The question here is at which biaxial strain in its plane the band gap of BiSb3Te6 (single layer) reaches 0.49 eV, within 0.01 eV. It is answered with PBE calculations in VASP. Calculations for this entry are available only at 0, +1, +2 and +3 %.

The search begins at 0 %, where the result is 0.71 eV. Too high at the extreme setting, so the next run moves inward. At +2 % the result is 0.53 eV. Since the target has not yet been reached, the search continues in the same direction to +3 %, where the result is 0.46 eV. No available setting reaches the target of 0.49 eV within the tolerance. It falls between the results of the neighbours +2 % and +3 %, of which +3 %, with 0.46 eV, is the closer. Joining the two results with a straight line puts the target at approximately +2.6 %.